# Setting the volume per atom of SiC (P6_3mc) by biaxial strain in the (0001) plane

At which biaxial strain in the (0001) plane does the volume per atom of SiC (P6_3mc) come to 10.621 Å³, within 0.030 Å³? Calculations with PET-MAD-S 1.6+D3(BJ) in UPET 0.3.1 answer this. Runs are available only at the following settings: -1, 0, +1 and +2 %.

The first run, at 0 %, gives 10.247 Å³.

Stretching a crystal usually gives it more volume. With the value too low, this points to +2 % as the next setting. Result: 10.617 Å³. This is within tolerance of the target, and the search ends.